### Pressure as a handle on the mean nearest-neighbour distance of AlNi3 (Cu3Au type)

Which pressure gives AlNi3 (Cu3Au type) a mean nearest-neighbour distance of 2.43 Å, within 0.01 Å? Calculations with PBEsol in VASP will tell us. Our options for the calculation are 0, 4, 8, 12 and 16 GPa. Any answer has to be one of these.

Our first run is at 8 GPa, and it returns 2.46 Å. With the value too high, and given that pressure usually brings the atoms closer together, the next setting to try is 12 GPa. It gives 2.45 Å.

If the change were linear, the target would be at about 20.0 GPa. Nearest to that is 16 GPa, and the run there gives 2.43 Å. So we are within the tolerance of the target and can stop here.